Using VASP 6.6.1 at the PBEsol level, we search for the shear strain between [100] and [001] that brings the mean nearest-neighbour distance of ZrO2 (Pbcn) to 2.069 Å within 0.001 Å. We considered exclusively the values 0, +2.25, +4.5 and +6.75 %.

At 0 %, the initial calculation yields 2.076 Å. Here the first setting, taken from one end of the range, gave too high a result. Consequently, the search moves to +2.25 %, which gives 2.073 Å.

Following a straight line through the latest pair of runs points to roughly +5.2 %. The calculation at +4.5 % returns 2.068 Å. Since this matches the target of 2.069 Å within the tolerance, no further runs are needed.